# Worked example: choosing from crystals of space group C2/m by minimum direct gap

We are given 11 crystals of space group C2/m and wish to find one whose minimum direct gap lies within 0.2 eV of 1.2 eV. The minimum direct gap is computed for a single candidate at a time, with r2SCAN in the unnamed plane-wave code. We begin with the mean nearest-neighbour distance of each candidate, known from previous calculations and set out below.

```
candidate	mean nearest-neighbour distance (Å)
Sr4NbAlO8	2.11
CaMg2Hg3O6	2.03
SrCa4O5	2.38
Al2Ga2SiO8	1.77
SrCaCd4Sb4	2.96
NaLi2Bi3S6	2.77
BaW2O6	1.99
Pb7SeS6	2.99
SrW2O6	1.97
Na2CO3	1.66
Ca2TaN3	2.21
```

Earlier results for crystals of space group C2/m show that those with a larger mean nearest-neighbour distance mostly have a smaller minimum direct gap. We use this to guide the choice. We begin with SrCa4O5, and its minimum direct gap is found to be 4.4 eV. The result is above the target. The next candidate should have a larger mean nearest-neighbour distance, and SrCaCd4Sb4, at 2.96 Å, gives 0.5 eV. A straight line through the last two results puts the target at a mean nearest-neighbour distance of about 2.86 Å. Of the candidates left, NaLi2Bi3S6 (2.77 Å) comes nearest, and it gives 1.8 eV. The search closes without a result. Both the rule used to choose candidates and the values computed so far point to a mean nearest-neighbour distance in the interval from 2.77 Å to 2.96 Å, and no candidate left untested lies in it. Of the crystals examined, NaLi2Bi3S6 came closest, at 1.8 eV.